Question: which biaxial strain in the (0001) plane gives In5AsP4 (R3m) a volume per atom of 26.1 Å³, within 0.1 Å³? It is answered by runs with PBE+D3 in CP2K. Only the following settings are available: -3, -1.5, 0, +1.5 and +3 %.

Run one is made at 0 % and gives 26.7 Å³. The value so far is too high. Since stretching a crystal usually gives it more volume, the next setting is -3 %, which gives 25.6 Å³. From the last two runs, a linear estimate gives about -1.6 %. Of the settings available, -1.5 % is nearest: 26.2 Å³. Since this lies within the tolerance of the target value, no further runs are needed.

Listed below, in order of execution, are the runs described so far.

| strain (%) | volume per atom (Å³) |
|---|---|
| 0 | 26.7 |
| -3 | 25.6 |
| -1.5 | 26.2 |